The aim is to find, among 16 crystals of space group I-42m, a crystal whose band gap is 1.082 eV to within 0.200 eV. Candidates are calculated one after another using GLLB-SC in GPAW. Prior to these calculations, all structures were relaxed using PBEsol. Known values of mean atomic mass for the candidates are listed in the following table.

```
candidate,mean atomic mass (u)
HfSn3O8,55.22
Ga2CdSe4,81.11
HfTi3O8,37.51
ZrHf3S8,73.60
ZrTi3O8,30.23
Zr3GeO8,39.52
ZrZnCu2S4,51.49
K3NbO8,28.18
HfAl2PbO6,53.56
ZrSn3O8,47.95
Hf3SnO8,65.18
B4AsP3,26.39
ZnAg2SnS4,66.01
GaAl3N4,25.84
ZnTl2GeSe4,107.83
AlGa3P4,45.01
```

In earlier results for crystals of space group I-42m, the mean atomic mass and the band gap mostly move in opposite directions, so that a higher mean atomic mass tends to accompany a smaller band gap. This informs the choice of candidate.

K3NbO8 is calculated first. Its band gap is 5.403 eV. Being too high, the last result points to a higher mean atomic mass. Ga2CdSe4, with 81.11 u, is calculated next and gives 1.867 eV. The result is too high, so a crystal with a higher mean atomic mass is taken next: ZnTl2GeSe4, with a mean atomic mass of 107.83 u. It gives 1.083 eV. This crystal therefore meets the requirement, and the search concludes after three runs.